At which pressure does the density of CaMg2As2 (P-3m1) reach 3.53 g/cm³, within 0.01 g/cm³? We answer this with calculations using PET-OMat-S in UPET 0.3.1. For this question, the runs are limited to 0, 1, 2, 3 and 4 GPa. Other settings cannot be computed here.

For a start, we try 0 GPa, which gives 3.33 g/cm³. Our result is too low, so we need to move the setting. We know that pressure raises the density. That points us to 2 GPa, which gives 3.46 g/cm³. If we draw a straight line through the last two results, it hits the target at about 3.1 GPa. We run the nearest available setting, 3 GPa, and get 3.52 g/cm³. This result is within the tolerance, and we are done after three runs.

Here are all the runs from this walkthrough, shown in the order we ran them.

| pressure (GPa) | density (g/cm³) |
|---|---|
| 0 | 3.33 |
| 2 | 3.46 |
| 3 | 3.52 |